# Locating the biaxial strain in the (010) plane at which Al5GaN6 (Cm) reached the desired band gap

We sought the biaxial strain in the (010) plane at which Al5GaN6 (Cm) had a band gap of 3.63 eV, within 0.01 eV, and answered the question with PBE in VASP. No settings other than -1.5, -1, -0.5 and 0 % could be used for the runs.

A first run was made at 0 %. It gave 3.56 eV.

The opening run sat at the limit of the available settings and fell short of the target. With every remaining setting lying on one side, -1 % followed and gave 3.63 eV. Since the value was within the tolerance, the search concluded, having required two runs in all.